**A search of crystals that contain indium for a given formation energy**

Which of 10 crystals that contain indium reaches a formation energy of -1.6444 eV/atom, within 0.0700 eV/atom? Candidates are calculated one after another with PBE in VASP. Known mean atomic mass for all candidates is listed below.

| candidate | mean atomic mass (u) |
|---|---|
| Al2In3Sb4P (R3m) | 91.6 |
| AlInTe3 (P6_3/mmc) | 104.9 |
| AlIn5AsP5 (P1) | 69.2 |
| In2SbN (P-4m2) | 91.4 |
| In4Sb2AsP (P1) | 101.1 |
| Hf2V3In4 (P6_3/mcm) | 107.7 |
| GaIn7 (Cmmm) | 109.2 |
| AlIn3Sb3N (R3m) | 93.8 |
| In4AsPO10 (P1) | 45.3 |
| Sc7InN8 (Cmmm) | 33.8 |

For crystals that contain indium, earlier results link a higher mean atomic mass to a higher formation energy in most cases. This trend guides which candidate comes next. The search starts with AlIn3Sb3N: formation energy is 0.0377 eV/atom. Sc7InN8 follows, chosen for its lower mean atomic mass of 33.8 u. Result: -1.6199 eV/atom. The result lies within the tolerance, so the search stops at this crystal.